**Locating the share of P replaced by N at which Al3Ga2In3P8 (Cm) attains a required mean nearest-neighbour distance**

To identify the share of P replaced by N giving a mean nearest-neighbour distance of 2.395 Å (tolerance 0.020 Å) for Al3Ga2In3P8 (Cm), we performed PBEsol calculations in VASP 6.6.1 at several settings. Runs are available at 0, 12.5, 62.5, 87.5 and 100 % and at no other settings.

A calculation at 12.5 % gives a value of 2.287 Å. The value is too low. A further run at 62.5 % was needed to determine the direction of the trend, and gives 2.060 Å. This moves away from the target. Going in the opposite direction to 0 % yields 2.389 Å. With the target of 2.395 Å now matched within the tolerance, the search ends after three runs.

All runs described above are summarised below, in the order in which they were performed.

| share replaced (%) | mean nearest-neighbour distance (Å) |
|---|---|
| 12.5 | 2.287 |
| 62.5 | 2.060 |
| 0 | 2.389 |